**Finding the share of Ti replaced by Sc that gives TiN (rock salt) the wanted lattice parameter a**

Calculations with PET-OMAD-S in UPET were used to determine the share of Ti replaced by Sc for which TiN (rock salt) reaches a lattice parameter a of 3.003 Å, within 0.010 Å. The available runs are restricted to 0, 33.3, 66.7 and 100 %, and intermediate settings were not computed.

A first calculation at 0 % yields 2.972 Å.

With the first run at an extreme setting giving too low a value, there was only one way to go, and 66.7 % was run next, giving 3.085 Å.

A straight line through the last two runs reaches the target at about 18 %. The nearest available setting is 33.3 %, which gives 3.024 Å.

The neighbouring settings 0 % and 33.3 % bracket the target of 3.003 Å, but both results fall outside the tolerance, and the search stops without a match. The nearest result is 3.024 Å at 33.3 %. Joining the two results by a straight line gives about 20 % for the target.